Here is how I looked for the strain along [0001] under uniaxial stress that brings the density of Ru4Si3Ge (R3) to 8.411 g/cm³, within 0.007 g/cm³. All runs used PBE in CP2K 2026.2. Keep in mind that the calculations can only be done at -1.5, -0.75, 0, +0.75 and +1.5 %.

The first run, at 0 %, gave 8.479 g/cm³. With the current value too high, and given that stretching a crystal usually lowers its density, the sensible next step was +1.5 %. It produced 8.411 g/cm³. With that, the target of 8.411 g/cm³ is met within the tolerance, and the search is done.